This search asks which of 8 sheets that contain sulfur has an effective hole mass of 0.854 mₑ, within 0.070 mₑ. We calculate the effective hole mass with rVV10 in VASP 6.6.1, one candidate at a time.

Each candidate already has a minimum direct gap from earlier calculations. The table collects these values.

| candidate | form | minimum direct gap (eV) |
|---|---|---|
| Hf4SeS7 | single layer | 1.14 |
| InS | 2 layers | 1.06 |
| SnS2 | single layer | 1.66 |
| HfS2 | 2 layers | 2.02 |
| Th2SeS5 | 2 layers | 1.77 |
| MoTeS | 3 layers | 0.58 |
| Sn4SeS7 | single layer | 1.25 |
| Ge2SeS | 3 layers | 1.12 |

The search draws on a trend from earlier results: sheets that contain sulfur with a larger minimum direct gap mostly have a smaller effective hole mass. The first candidate is HfS2, with an effective hole mass of 0.269 mₑ. Since the value is too low, we move to a smaller minimum direct gap and calculate Th2SeS5 (1.77 eV), which yields 0.838 mₑ. This crystal reaches the target of 0.854 mₑ within the tolerance, and the search stops.